## Looking for the biaxial strain in the (001) plane that gives SiGe3Sn2N8 (Cm) the wanted minimum direct gap

Looking for the biaxial strain in the (001) plane that puts the minimum direct gap of SiGe3Sn2N8 (Cm) at 2.228 eV to within 0.009 eV, using HSE06@PBE calculations in GPAW 26.7.0. Before these calculations, all structures had been relaxed with PBEsol. The available settings are limited to 0, +0.5, +1 and +1.5 %, and the answer must be sought among these.

We started at +1.5 % and got 2.156 eV. First run was at the edge of the available settings, and the value fell short. That leaves only settings on one side to try. Running +0.5 % next: 2.283 eV.

Drawing a straight line through the last two points puts the target near +0.93 %. So next is +1 %: 2.224 eV. That matches 2.228 eV within the tolerance. Search finished.

The table below collects the runs above, oldest first.

| strain (%) | minimum direct gap (eV) |
|---|---|
| 1.5 | 2.156 |
| 0.5 | 2.283 |
| 1 | 2.224 |